## Finding a wanted density among crystals of three elements

Among 9 crystals of three elements, we look for a density of 8.279 g/cm³, with a tolerance of 0.200 g/cm³. The density is calculated with PBE in VASP, one crystal after another. For guidance, the table below gives the known mean atomic mass of each candidate.

<table>
<tr><th>candidate</th><th>structure</th><th>mean atomic mass (u)</th></tr>
<tr><td>GePb2C</td><td>P3m1</td><td>124.76</td></tr>
<tr><td>ZrMnO3</td><td>R3c</td><td>38.83</td></tr>
<tr><td>Co3Ni2Si10</td><td>R-3m</td><td>38.34</td></tr>
<tr><td>MnFe2Co</td><td>P3m1</td><td>56.39</td></tr>
<tr><td>Pd4Pt2Si3</td><td>Amm2</td><td>100.01</td></tr>
<tr><td>Fe2Co3Pd</td><td>P3m1</td><td>65.82</td></tr>
<tr><td>AlIn3O6</td><td>R3</td><td>46.74</td></tr>
<tr><td>FeCu3Sb2</td><td>P4mm</td><td>81.67</td></tr>
<tr><td>BaTiS3</td><td>Amm2</td><td>56.28</td></tr>
</table>

Among crystals of three elements, a higher mean atomic mass has in earlier results mostly gone with a higher density, and we use this to pick the next candidate.

Our first choice is Co3Ni2Si10, with a result of 4.908 g/cm³.

We need a higher value, so we choose FeCu3Sb2 with its higher mean atomic mass of 81.67 u. It gives 8.225 g/cm³.

So this is the crystal that matches the target of 8.279 g/cm³, and the search ends.